At which pressure does TiTaSi3Ge (C2) attain a lattice parameter a of 4.804 Å, within 0.003 Å? The question was addressed by a series of PBEsol calculations in VASP 6.6.1. Runs can be carried out at 0, 1.5, 3, 4.5 and 6 GPa and at no other settings.

The first setting tested was 0 GPa, giving 4.818 Å.

As the result is too high and pressure usually shortens the lattice parameters, the search was moved accordingly. With 1.5 GPa, 4.804 Å was obtained.

The target of 4.804 Å is thereby met within the tolerance, and the search was stopped.